The aim was to find which of 12 crystals of space group F222 had a formation energy of 0.24 eV/atom, within 0.03 eV/atom. The formation energy was calculated for one candidate at a time with PBEsol in Quantum ESPRESSO. The table below gives the known mean atomic mass of every candidate.

```
candidate   mean atomic mass (u)
Mg2CuAuSi2                 60.88
TiNbSi4                    42.19
SnPb                      162.95
TiTaSi4                    56.86
HfVAl2Sb2                  87.82
TiWSi2Ge2                  72.19
HfTiSi4                    56.45
ScTaGa2As2                 85.87
TiVSi4                     35.19
ScVAl2Sb2                  65.56
Zn2CuAuSi2                 74.57
CuAuHg2Si2                119.64
```

Earlier data on crystals of space group F222 linked a higher mean atomic mass with a higher formation energy in most cases. This relation, limited to crystals of space group F222, directed the search. The first calculation, for ScVAl2Sb2, returned -0.21 eV/atom. Below target, so the search moved to a higher mean atomic mass: CuAuHg2Si2 (119.64 u) gave 0.23 eV/atom. This was the crystal sought, and the search for 0.24 eV/atom ended after two runs.